In this exercise, we look for the biaxial strain in its plane at which Ti2Te3S (single layer) has a film height of 3.76 Å, to within 0.01 Å. The calculations use PBEsol in VASP. Keep in mind that runs exist for -3, -1.5, 0, +1.5 and +3 % only.

Starting at -3 %, we obtain 3.88 Å. With 0 %, the next run gives 3.80 Å. This is the only direction left, because the first run used the last setting at one end of the range and its value was too high.

From a straight line through the last two points, the target should lie near +1.5 %. The closest setting we can use is +1.5 %, and there the result is 3.76 Å. We are within the tolerance now, so the search stops here after three runs.